Using SevenNet-0 in SevenNet, runs on Hf2TiCN2 (Imm2) are made at several values of biaxial strain in the (001) plane until the density comes to 10.604 g/cm³, within 0.010 g/cm³. The accessible settings are limited to 0, +0.75, +1.5 and +2.25 %, and the answer is therefore confined to these values.

At 0 %, the result was 10.877 g/cm³. Since the value so far is too high and stretching a crystal usually lowers its density, the search continued with +0.75 %. This run gave 10.786 g/cm³.

According to a linear estimate based on the last two runs, the target lies at about +2.25 %. The nearest possible setting is +2.25 %, and it gave 10.599 g/cm³. This result falls within the accepted tolerance around the target of 10.604 g/cm³. No further setting was tested.